Our goal is a volume per atom of 9.962 Å³, within 0.300 Å³, and the candidates are 8 crystals of space group Pa-3. Each is calculated separately with MACE-MPA-0 using MACE.

We already have the mean atomic mass for all candidates, and it is listed below.

```
candidate,mean atomic mass (u)
RuO2,44
HfTe2,145
AuSb2,147
PdAs2,85
SnP2,60
ReTe2,147
RuSe2,86
PtAs2,115
```

Earlier results for crystals of space group Pa-3 show that those with a higher mean atomic mass mostly have a larger volume per atom as well. This trend guides the choice of which candidate to try next.

The search begins with AuSb2, which yields 25.993 Å³. Because the last value is too high, the next candidate should have a lower mean atomic mass. RuO2, at 44 u, is chosen and yields 10.025 Å³. Because this result meets the target of 9.962 Å³ within the tolerance, this crystal is the one the search was after.